A search through crystals of three elements for a wanted maximum zone-centre phonon frequency without LO shift

To find the crystal among 9 crystals of three elements whose maximum zone-centre phonon frequency without LO shift is 1062.40 cm⁻¹, within 30.00 cm⁻¹, the candidates were calculated one by one with VASP at the AM05 level. For each candidate, the mean atomic mass is already known, as shown in the table below.

```
candidate         structure  mean atomic mass (u)
W2MoSi6                C222                    70
Ga2SbAs               P-4m2                    84
AlAgTe2                P3m1                    98
ScH2F                P4/mmm                    16
TiNiSb         half-Heusler                    76
SrPbO3     cubic perovskite                    69
In2SbAs                P3m1                   107
La2Be3P4              P-6m2                    48
HfSiS                P4/nmm                    80
```

For crystals of three elements, earlier results indicate that a higher mean atomic mass usually goes together with a lower maximum zone-centre phonon frequency without LO shift. This helped in deciding which candidate to try.

1. The first candidate is In2SbAs, whose maximum zone-centre phonon frequency without LO shift comes out as 200.21 cm⁻¹.
2. As this is too low, a crystal with a lower mean atomic mass was needed, so La2Be3P4 (mean atomic mass of 48 u) came next and gave 716.80 cm⁻¹.
3. The result is too low, which points to a lower mean atomic mass. The next candidate is therefore ScH2F, with a mean atomic mass of 16 u, and it gives 1436.08 cm⁻¹.

Because none of the untried candidates has a mean atomic mass between 16 u and 48 u, which is where the results and the search rule place the wanted crystal, we stopped after three runs. The closest value belonged to La2Be3P4, namely 716.80 cm⁻¹.